K3Bi (P6_3/mmc): setting the mean nearest-neighbour distance by varying the pressure

A mean nearest-neighbour distance of 3.523 Å, within 0.010 Å, is targeted for K3Bi (P6_3/mmc) by varying the pressure. All runs were made in VASP 6.6.1 with r2SCAN. Only a fixed set of settings can be used for the runs, namely 0, 1, 2 and 4 GPa.

At 0 GPa, a value of 3.602 Å is obtained. The value so far is too high. Since pressure usually brings the atoms closer together, the next run uses 1 GPa, which gives 3.519 Å. The target of 3.523 Å is thus met within tolerance, and the search stops here.